Using the unnamed code and HSE03, we search for the biaxial strain in the (10-10) plane at which Ti2AlC (P6_3/mmc) reaches a volume per atom of 14.73 Å³ within 0.05 Å³. Calculations are available only at the following settings: 0, +1.5, +3 and +4.5 %.

The first run, at 0 %, gives 13.72 Å³. So far the result is too low. We know that stretching a crystal usually gives it more volume. Following that, the next run uses +1.5 % and yields 14.06 Å³. From a linear estimate based on the last two results, the target lies near +4.5 %. At +4.5 %, the closest setting, the result is 14.75 Å³. We have reached the target of 14.73 Å³ within the tolerance, so we stop.